## Matching a wanted density among crystals that contain tellurium

Among 12 crystals that contain tellurium, we look for one whose density is 5.64 g/cm³, give or take 0.10 g/cm³, using PBEsol in VASP 6.6.1 to calculate one candidate after another.

The following table lists the known mean atomic mass of each candidate.

| candidate | structure | mean atomic mass (u) |
|---|---|---|
| Cu6BiSbTe8 | Amm2 | 108.30 |
| Ca2TeSe | R3m | 71.68 |
| In2Sb2Te3Se3 | Imm2 | 109.29 |
| Zn2Co2TeSeO2 | P3m1 | 60.90 |
| ZnBe2Cd2Te5 | R3m | 94.62 |
| Ba4TeSe3 | Pm-3m | 114.23 |
| HgCdTe2 | P4/mmm | 142.05 |
| HfTeS | F-43m | 112.72 |
| Cd2TeSe | F-43m | 107.85 |
| Ga2CdTe4 | I-4 | 108.89 |
| Mg5ZnHg2Te4S4 | P1 | 76.67 |
| Zn3Cd3Te4SeS | Pm | 96.23 |

Earlier results for crystals that contain tellurium show that those with a higher mean atomic mass mostly have a higher density. This guides the choice of the next candidate.

1. The search starts with Mg5ZnHg2Te4S4, whose density turns out to be 4.64 g/cm³.
2. The value is below the target, so the next choice is ZnBe2Cd2Te5, with a higher mean atomic mass of 94.62 u, and it gives 5.63 g/cm³.

This is the crystal the search was looking for, found after two runs.